I looked for a crystal among 11 crystals that contain zinc with a formation energy of -1.1972 eV/atom, within 0.0500 eV/atom, calculating the formation energy for one candidate at a time with PBE in GPAW. Each candidate's mean nearest-neighbour distance was already available from earlier calculations. I list them here.

| candidate | mean nearest-neighbour distance (Å) |
|---|---|
| MgZnSnSe4 (C2/m) | 2.550 |
| Zn2AuPd (Heusler) | 2.708 |
| Zn3CdTe4 (Amm2) | 2.693 |
| Zn2AuSn2 (Ccc2) | 2.738 |
| ScZn2Au (Heusler) | 2.782 |
| Mn2ZnAg (P4/mmm) | 2.698 |
| ZnTl2I2Cl2 (P2_1) | 2.659 |
| MgZn2O3 (Imm2) | 1.991 |
| CaZnAsI (Pmm2) | 2.683 |
| MnZnO2 (I4_1/amd) | 2.175 |
| ZnCd2Te2Se (P3m1) | 2.666 |

I picked the next candidate using a trend seen in earlier results for crystals that contain zinc, where those with a larger mean nearest-neighbour distance mostly also have a higher formation energy. For the first candidate, Zn3CdTe4, the calculation gives -0.4541 eV/atom. The value is above the target. Moving to a smaller mean nearest-neighbour distance, I calculated MnZnO2, whose mean nearest-neighbour distance is 2.175 Å, and found -1.2054 eV/atom. This crystal is therefore the one I was looking for.